## Tuning the strain along [100] under uniaxial stress to reach a chosen volume per atom for Y2Ga8Cu (P4/mmm)

We wanted to find the strain along [100] under uniaxial stress at which the volume per atom of Y2Ga8Cu (P4/mmm) came to 18.96 Å³, within 0.01 Å³, and answered this with PBE calculations in the unnamed plane-wave code. Runs could be carried out only at -0.5, 0, +0.5 and +1 %, so the search was restricted to these settings.

Starting at 0 %, we found 18.92 Å³. At this stage the value was too low. It is known that stretching a crystal usually gives it more volume. The search therefore continued with +0.5 %, and the result was 18.96 Å³. The result was close enough to 18.96 Å³, within the tolerance, and the search stopped here.